**The biaxial strain in the (010) plane that brings VWMo2S8 (Imm2) to the wanted density**

You want to know what biaxial strain in the (010) plane brings the density of VWMo2S8 (Imm2) to 5.58 g/cm³, give or take 0.02 g/cm³. I find out with r2SCAN+D3(BJ) in VASP. Keep in mind that the setup allows -3.6, -2.4, -1.2 and 0 % and nothing else.

My first run is at 0 %. It gives 5.35 g/cm³.

The value so far is too low. Since stretching a crystal usually lowers its density, I move to −2.4 %, which gives 5.57 g/cm³.

This lies within the tolerance, so I stop the search.